**Adjusting the biaxial strain in the (100) plane until MgTaNbO6 (P-42_1m) has the required minimum direct gap**

Which biaxial strain in the (100) plane puts the minimum direct gap of MgTaNbO6 (P-42_1m) at 2.59 eV, within 0.01 eV? Calculations with PBEsol in the unnamed code settle it. Runs are only available at -3, -1.5, 0, +1.5 and +3 %.

I started at +1.5 % and got 2.46 eV. Too low, but one run can't show which way to move. A second run at +3 %: 2.42 eV.

The last two runs, joined by a straight line, put the target near -3.4 %. The closest available, -3 %, gives 2.59 eV. That is close enough, so the search stops after three runs.